## Which strain along [0001] under uniaxial stress gives Al2O3 (R3m) the minimum direct gap we want

The question here is at which strain along [0001] under uniaxial stress the minimum direct gap of Al2O3 (R3m) reaches 7.36 eV, within 0.01 eV. We answer it with GLLB-SC calculations in GPAW. The structures used here come from an earlier relaxation with PBEsol. Runs can only be done at the following settings: -2.4, -1.2, 0, +1.2 and +2.4 %.

The first run, at 0 %, gives 7.32 eV. The value is too low, but one run does not show the direction. We try -1.2 % next and get 7.34 eV. A straight line through the last two runs reaches the target at about -2.4 %. The nearest available setting is -2.4 %, which gives 7.36 eV. This falls inside the tolerance, so the search is finished.